We look for the strain along [111] under uniaxial stress at which SrTiO3 (cubic perovskite) has a volume per atom of 11.51 Å³. A deviation of up to 0.01 Å³ is accepted. Each run is an LDA calculation with Quantum ESPRESSO 7.5. Runs are only possible at 0, +0.5, +1 and +1.5 %.

Starting point: +1 %. This gives 11.54 Å³.

The search stands at a value that is too high. It is known that stretching a crystal usually gives it more volume. Following that, the next setting is 0 %. It gives 11.48 Å³.

Drawing a straight line through the last two results gives about +0.50 %. The next run is at +0.5 %, the nearest option. The result is 11.51 Å³.

This matches 11.51 Å³ within the tolerance. No further runs are needed.